Locating a crystal with a set Debye temperature among crystals of space group P-6m2

The Debye temperature of 10 crystals of space group P-6m2 is calculated one candidate at a time, with PBEsol in the unnamed plane-wave code, until one reaches 519.0 K within 9.0 K.

For each candidate, the volume per atom from earlier calculations is:

| candidate | volume per atom (Å³) |
|---|---|
| Nb4AlSiN2 | 13.5 |
| Sc2GaInO6 | 11.9 |
| ZrTiGe2 | 17.4 |
| In2Ni3Pd | 15.8 |
| Ta4NbP5 | 15.5 |
| Ta2WCN2 | 10.6 |
| VW2N3 | 9.5 |
| TiRuWC | 12.4 |
| PtRu5 | 13.6 |
| NbRuMoC | 13.1 |

Within crystals of space group P-6m2, earlier results show volume per atom and Debye temperature mostly moving in opposite directions, a larger volume per atom with a lower Debye temperature. This guides the search.

The first candidate is ZrTiGe2, with a Debye temperature of 349.0 K.

The value lies below the target, so NbRuMoC is chosen for its smaller volume per atom, 13.1 Å³. It yields 500.1 K.

Drawing a straight line through the two most recent results points to a volume per atom of roughly 12.6 Å³. Among the candidates left, TiRuWC lies closest, at 12.4 Å³, and its calculation returned 445.7 K.

Against the rule of thumb, TiRuWC moved the result away from the target. The volume per atom does not decide alone. With the result below the target, Ta2WCN2 is chosen for its smaller volume per atom of 10.6 Å³. It gives 566.3 K.

Following a linear estimate, the target should lie at a volume per atom of about 11.3 Å³. No remaining crystal is closer to this than Sc2GaInO6, at 11.9 Å³. Its result is 518.6 K.

That is close enough to the target, and this crystal is the one looked for.